The task is to find the thickness of a film with (110) faces at which MnCo (CsCl type) has a density of states near the Fermi level of 1.213 states/eV per atom, to within 0.004 states/eV per atom. The calculations use PBEsol in Quantum ESPRESSO. The calculations can be set up for the following settings and no others: 4, 6, 7.9 and 9.9 Å.

Starting at 9.9 Å gives 1.191 states/eV per atom. The first result, taken at an end of the range, was too low. This leaves only one direction open. Running with 7.9 Å gives 1.212 states/eV per atom. The deviation from the target of 1.213 states/eV per atom is within the tolerance, so no further runs are needed.